This entry searches 9 films that contain indium for an ionisation energy of 4.363 eV. A deviation of 0.060 eV is accepted. Each candidate is calculated in turn with PW91 in SIESTA.

Earlier calculations provide the mean nearest-neighbour distance for all candidates. The table gives them.

| candidate | crystal structure | film | mean nearest-neighbour distance (Å) |
|---|---|---|---|
| TaInO4(010) | P2/c | 17.4 Å | 1.972 |
| GaInN2(11-20) | – | 8 Å, In at the surface | 1.986 |
| Sc2Ga5In3N10(11-20) | – | 8 Å, Sc at the surface | 1.981 |
| In2BiP(110) | – | 10 Å, P at the surface | 2.725 |
| InBi(110) | – | 10 Å, Bi at the surface | 2.961 |
| In2BiAs(110) | – | 10 Å, As at the surface | 2.792 |
| Ga5In3Bi2N10(11-20) | – | 8 Å, Bi at the surface | 1.999 |
| In2PN(11-20) | P3m1 | 9.7 Å | 2.268 |
| Al2Ga5In3N10(11-20) | – | 8 Å, Al at the surface | 1.934 |

This search draws on earlier results for films that contain indium. In those, the ionisation energy was mostly lower when the mean nearest-neighbour distance was larger. The next candidate is chosen accordingly. The search starts with In2PN(11-20). The result is 5.052 eV. The target is lower. Hence In2BiP(110) is tried, whose mean nearest-neighbour distance is larger at 2.725 Å. Its value is 4.658 eV. The value is too high. The search moves to a larger mean nearest-neighbour distance. For In2BiAs(110), with 2.792 Å, the result is 4.544 eV. The linear estimate from the last two results is a mean nearest-neighbour distance of roughly 2.898 Å. InBi(110), with 2.961 Å, is the closest of those left, and its result is 4.008 eV. No match was found. For the wanted crystal, the mean nearest-neighbour distance should lie between 2.792 Å and 2.961 Å. This follows from the results so far and from the rule that guided the search. No candidate left untried falls between these values. The result nearest to this range was that of In2BiAs(110), at 4.544 eV.